This section determines, by CHGNet 0.3.0+D3(BJ) calculations in the chgnet package, the strain along [11-20] under uniaxial stress for which the mean nearest-neighbour distance of MgBe2P2 (P-3m1) is 2.2449 Å, within 0.0006 Å. The setting can take only the values -2.4, -1.6, -0.8 and 0 %, and no others are available for calculation.

The search begins at −2.4 %, where the result is 2.2335 Å. At this stage the result was too low. It is known that stretching a crystal usually moves its atoms apart. Accordingly, the search moved to −1.6 %, where the calculated value was 2.2353 Å. The direction was correct, though the step was too small. At 0 %, further along, the result is 2.2446 Å. As this is within the tolerance of the target value, no further runs were made. The search required three runs.